At which strain along [010] under uniaxial stress does the volume per atom of NbWSi4 (C2/m) reach 14.143 Å³, within 0.009 Å³? Calculations with PBE in VASP 6.6.1 are used to answer this. Calculations are available at -1.5, -0.75, 0, +0.75 and +1.5 % and at no other settings.

At +0.75 %, the starting point, the result is 14.260 Å³. It is known that stretching a crystal usually gives it more volume. Given a value that is too high, the search turns to -0.75 %, where the result is 14.164 Å³. The change was right in direction but too small. A run at -1.5 %, further along, yields 14.119 Å³. Between -1.5 % and -0.75 %, two adjacent settings, the target of 14.143 Å³ is passed, but both results miss it by more than the tolerance. Of these, -0.75 % comes nearest, at 14.164 Å³. Linear interpolation places the target at about -1.10 %.